Selecting from crystals that contain nitrogen a crystal of given density

Among 10 crystals that contain nitrogen, we seek one whose density is 13.628 g/cm³ within 0.100 g/cm³, calculating candidates one by one with PET-OMat-S in UPET.

The table below gives the mean atomic mass of each candidate, which is known in advance.

```
candidate	mean atomic mass (u)
YSc2AlN4 (Pmm2)	32.7
Y3Sc2In3N8 (Cm)	50.8
In4PN3 (Pm)	66.5
TiCrCN (R3m)	31.5
Nb2AlN (P6_3/mmc)	56.7
CaZn2N2 (P2/m)	39.8
CrW3CN3 (Pm)	82.2
Al3SbPN (P3m1)	41.3
Al2Ga2SbN3 (P3m1)	44.6
Al2Ga2P3N (I-42m)	37.5
```

Among crystals that contain nitrogen, a higher mean atomic mass has generally gone together with a higher density in earlier results. The search makes use of this.

We begin with YSc2AlN4, which gives 4.622 g/cm³. To raise the result, a candidate with a higher mean atomic mass is needed, and CrW3CN3 (82.2 u) is calculated next, giving 13.691 g/cm³. This is the crystal that was looked for, and no further candidates need be examined.